The question is which of 11 crystals that contain zirconium has a formation energy of -1.86 eV/atom, within 0.10 eV/atom. The formation energy is calculated with r2SCAN in the unnamed plane-wave code, one candidate at a time. What is known beforehand is the mean atomic mass of each candidate, as given below.

| candidate | mean atomic mass (u) |
|---|---|
| Zr2TaGe2 (P4/mbm) | 101.73 |
| Zr3Mn3Ir3Si2Ge (Imm2) | 95.33 |
| Zr4AsN3 (Pm-3m) | 60.23 |
| ScZrAgHg5 (Amm2) | 155.88 |
| Zr2HfNbN4 (P-6m2) | 63.73 |
| ZrTiNb2Si4 (Pmm2) | 54.66 |
| Zr2Se3S (P2_1) | 75.24 |
| ZrTi4N5 (I4/m) | 35.27 |
| ZrTiO4 (C2/m) | 33.85 |
| Zr3HfTi2N6 (Cm) | 52.66 |
| ZrTiO4 (P4/mmm) | 33.85 |

The choice is guided by earlier results for crystals that contain zirconium, in which the mean atomic mass and the formation energy mostly rise together.

First to be calculated is ZrTiNb2Si4, which comes out at -0.45 eV/atom. Since the result lies above the target, the next candidate should have a lower mean atomic mass. The crystal ZrTiO4 (C2/m), with 33.85 u, gives -3.47 eV/atom. By a linear estimate from the last two results, the target corresponds to a mean atomic mass near 44.94 u. The closest remaining candidate is Zr3HfTi2N6 (52.66 u), which yields -1.89 eV/atom. This result lies within the tolerance, and the crystal is the one sought.